Among 14 crystals that contain aluminium, one with a Debye temperature of 454.05 K, within 20.00 K, is sought. Calculations with PET-OMat-S in UPET 0.3.1 are run one candidate at a time. The following table lists the candidates with their mean atomic mass, known beforehand.

```
candidate      structure  mean atomic mass (u)
ZrHfAl2Pd2         P-62m                 89.42
Al6Sb3AsP2          Pmm2                 55.34
AlIrMo2           P4/mmm                102.78
VAl4HgSe8          F-43m                 70.80
RbAlO2             Fd-3m                 36.11
Ti2AlAg           P4/mmm                 57.65
SrAl2        cubic Laves                 47.19
Al6Co2NiRu3         Cmmm                 53.47
AlFeAu2O4           R-3m                 67.60
Al3Fe2Ni3           Amm2                 46.09
Al3PN2             I-4m2                 23.32
Al2GaAsP2             Cm                 43.43
Sc4AlN5             C2/m                 27.68
AlInP2              P3m1                 50.94
```

Among crystals that contain aluminium, a higher mean atomic mass mostly goes with a lower Debye temperature. This follows from earlier results and guides the search.

For Al6Sb3AsP2, the first candidate, the calculated Debye temperature is 347.60 K. Since the value is too low, we move to a lower mean atomic mass. The candidate is Al2GaAsP2 (43.43 u), which gives 432.11 K. The last two results, on a straight line, put the target near 40.34 u in mean atomic mass. The nearest remaining candidate, RbAlO2 (36.11 u), gives 444.54 K. This matches the target of 454.05 K. The search stops with this crystal.